The task is to find, among 13 crystals of three elements, one with a mean nearest-neighbour distance of 2.51 Å, give or take 0.03 Å. Candidates are calculated one by one with SevenNet-l3i5 in SevenNet 0.13.0. The mean atomic mass of each candidate is already known, and is listed below.

| candidate | structure | mean atomic mass (u) |
|---|---|---|
| Fe3Co4Ni5 | Pmm2 | 58.06 |
| ZrGe3O8 | Amm2 | 36.43 |
| Cd3Te2Se | P-3m1 | 111.90 |
| GaAgO2 | P6_3/mmc | 52.40 |
| ZrTiC | R3m | 50.37 |
| Li2TiO3 | Immm | 18.29 |
| AlInP2 | R3m | 50.94 |
| In2PN | R3m | 68.66 |
| Co6PdIr | Pmm2 | 81.53 |
| Hg7SeS6 | R3m | 119.68 |
| SiGeO4 | Pmn2_1 | 27.45 |
| CoNiPt4 | P4/mmm | 149.66 |
| ZrNiSi2 | Pmn2_1 | 51.52 |

For crystals of three elements, past results indicate that the mean atomic mass and the mean nearest-neighbour distance tend to rise together. A higher mean atomic mass therefore points to a larger mean nearest-neighbour distance, which informs the next choice.

For ZrNiSi2, the first crystal calculated, the mean nearest-neighbour distance is 2.47 Å. That is too low, so the next candidate should have a higher mean atomic mass: GaAgO2, with 52.40 u. It gives 2.05 Å. Contrary to the rule of thumb, GaAgO2 takes us further from the target, a reminder that the mean atomic mass is not the whole story. We carry on. To bring the value up, the next choice has a higher mean atomic mass: Cd3Te2Se, at 111.90 u, giving 2.98 Å. A straight line through the last two points suggests a mean atomic mass near 81.83 u. Of those left, Co6PdIr (81.53 u) comes closest, and yields 2.49 Å. This is the crystal being sought, so the search ends here.